## Selection of a crystal with a target net spin moment per atom from crystals of space group P4/mmm

This section describes a search among 14 crystals of space group P4/mmm for a net spin moment per atom of 2.06 μB, with a tolerance of 0.08 μB. Calculations are performed with PW91 in GPAW 26.7.0, one candidate at a time. Relaxed structures from PBEsol served as input for the calculations reported here. The density of states near the Fermi level of each candidate, known from earlier calculations, is listed below.

| candidate | DOS within 0.2 eV of the Fermi level (states/eV per atom) |
|---|---|
| MnNi6Pt | 1.53 |
| FePt | 0.62 |
| Al5CoW2 | 0.41 |
| Al3CoCu2 | 0.31 |
| ZrCrN2 | 0.35 |
| Fe6CoPt | 0.66 |
| Fe3Pt | 1.00 |
| Al2CoCu | 0.42 |
| Fe2Co4GePb | 0.74 |
| ZrRuN2 | 0.72 |
| Mn6GeSnC2 | 0.72 |
| Co6NiPt | 1.09 |
| MnFe3 | 1.00 |
| Co6GeSnC2 | 0.82 |

In earlier results for crystals of space group P4/mmm, the net spin moment per atom is mostly larger when the density of states near the Fermi level is higher. The selection of candidates is based on this.

The search starts with ZrCrN2, which gives 0.71 μB. The last result falls short of the target. A candidate with a higher density of states near the Fermi level is therefore calculated: Fe3Pt (1.00 states/eV per atom), which yields 2.09 μB. Since 2.09 μB, obtained for Fe3Pt, is within the accepted tolerance, Fe3Pt is taken as the result of the search.